This search sought the biaxial strain in the (001) plane giving Ni7Au (P4/mmm) a volume per atom of 11.610 Å³, within 0.020 Å³. All runs used SevenNet-l3i5 with SevenNet. Runs were possible only at -4.5, -3, -1.5 and 0 %.

The first run, at -3 %, gave 11.485 Å³.

The value so far was too low. Since stretching a crystal usually gives it more volume, the next run used -1.5 %, which gave 11.616 Å³. This was within the tolerance, and the search for 11.610 Å³ ended after two runs.